The question is which of 13 crystals that contain aluminium reaches a refractive index of 2.058, to within 0.030. Each candidate is calculated in turn using r2SCAN+D3(BJ) in the unnamed plane-wave code.

The band gap of each candidate is known from earlier calculations and is listed in the table below.

| candidate | band gap (eV) |
|---|---|
| AlGa2N3 (Cm) | 3.127 |
| Ca2AlAgS4 (I-42m) | 2.472 |
| Zn2AlAgSe4 (I-42m) | 1.726 |
| AlSbO3 (R3m) | 3.572 |
| AlAs (zinc blende) | 1.791 |
| LaYAl2O6 (R32) | 5.060 |
| ScAlCuAgS4 (I-4) | 1.796 |
| CaMgAlAgS4 (I-4) | 2.736 |
| YScAlN3 (P3m1) | 0.698 |
| Zn2AlAgSe2S2 (Fmm2) | 2.056 |
| MgAl2O4 (spinel) | 6.290 |
| AlCuS2 (I-42d) | 2.267 |
| AlGa2Ag3O6 (C2/m) | 1.425 |

Earlier results for crystals that contain aluminium show that those with a larger band gap mostly have a lower refractive index. This was used to guide the choice of the next candidate.

1. The first candidate is AlCuS2, and its refractive index comes out as 2.453.
2. This is too high, so a crystal with a larger band gap is next: AlSbO3, whose band gap is 3.572 eV. It gives 2.175.
3. Since the value is too high, the next candidate is LaYAl2O6, with a larger band gap of 5.060 eV. Its result is 2.041.

This is within the tolerance, and the search ended after three runs with this crystal.